A crystal with a band gap of 0.88 eV within 0.04 eV is sought among 10 crystals of space group P1. The calculations, performed one candidate at a time, employ LDA in VASP 6.6.1. Structural relaxation preceded the present calculations and was carried out with PBEsol.

The candidates and their known mean atomic mass are listed as follows.

| candidate | mean atomic mass (u) |
|---|---|
| Ge2PbTe2Se | 114.44 |
| CoCuAgRh | 83.31 |
| Si3GeSeN4O | 30.79 |
| Ge2SnTe2Se | 99.69 |
| Si3GeP4SeO | 37.58 |
| GaIn3Te3S | 103.63 |
| Ga2In6Te6SeS | 106.56 |
| Zn6AlGa2BN8 | 37.87 |
| GaIn3Te3Se | 109.49 |
| HfMn3Fe3Si4Ge2 | 59.11 |

Among crystals of space group P1, previous calculations indicate that a higher mean atomic mass generally accompanies a smaller band gap, and the selection is made accordingly.

The initial candidate, CoCuAgRh, returns a band gap of 0.00 eV. The value lies below the target. The next candidate, HfMn3Fe3Si4Ge2, has a lower mean atomic mass of 59.11 u and gives 0.00 eV. The result being too low, the search proceeds to Si3GeSeN4O, whose mean atomic mass of 30.79 u is lower. It returns 3.46 eV. The value lies above the target. The next candidate, Zn6AlGa2BN8, has a higher mean atomic mass of 37.87 u and gives 0.88 eV. With this result, the desired crystal has been found after four runs in total.